### Finding the strain along [0001] under uniaxial stress that gives Si5SnC6 (P3m1) a chosen mean nearest-neighbour distance

At which strain along [0001] under uniaxial stress does the mean nearest-neighbour distance of Si5SnC6 (P3m1) come to 1.8803 Å, within 0.0020 Å? This is answered with PBEsol in the unnamed plane-wave code. The available runs are limited to -4.5, -3, -1.5 and 0 %.

A first run is made at 0 %. The result is 1.8965 Å.

The next run uses -3 % and gives 1.8669 Å. This choice follows from the last result, which was too high, and from the fact that stretching a crystal usually moves its atoms apart.

A straight line through the last two runs reaches the target at about -1.6 %. The nearest setting available is -1.5 %. It gives 1.8811 Å.

This meets the target of 1.8803 Å within the tolerance. The search is complete.